Sought among 12 films with (11-20) faces that contain copper: a surface energy of 2.00 J/m², within 0.03 J/m². Candidates are calculated one at a time with EAM in LAMMPS 22 Jul 2025. The mean nearest-neighbour distance of the candidates, from earlier calculations:

| candidate | crystal structure | film | mean nearest-neighbour distance (Å) |
|---|---|---|---|
| AlCu2Ag2(11-20) | R3m | 7.0 Å | 2.616 |
| CoCu(11-20) | R-3m | 7.5 Å | 2.480 |
| Al3CuAg(11-20) | P3m1 | 4.3 Å | 2.608 |
| Co2Ni3Cu2(11-20) | R3m | 3.7 Å | 2.460 |
| AlCoCu(11-20) | P3m1 | 5.3 Å | 2.502 |
| FeNiCu(11-20) | P3m1 | 5.0 Å | 2.461 |
| TaCo2Cu(11-20) | P3m1 | 8.0 Å | 2.451 |
| Cu2Au(11-20) | CdI2 type | 5.4 Å | 2.515 |
| AlCuAg(11-20) | P3m1 | 4.2 Å | 2.610 |
| CoCu2Ag(11-20) | P3m1 | 3.9 Å | 2.505 |
| Al3Cu(11-20) | R-3m | 5.7 Å | 2.576 |
| Cu3Au(11-20) | R-3m | 6.7 Å | 2.520 |

For films with (11-20) faces that contain copper, earlier results link a larger mean nearest-neighbour distance mostly to a lower surface energy. The choice of candidates follows this.

For AlCuAg(11-20), the first candidate, surface energy is 1.35 J/m². Since the target is undershot, the next candidate is CoCu(11-20), whose mean nearest-neighbour distance is smaller at 2.480 Å, and it returns 1.99 J/m². Match found after two runs: this crystal meets 2.00 J/m² within tolerance.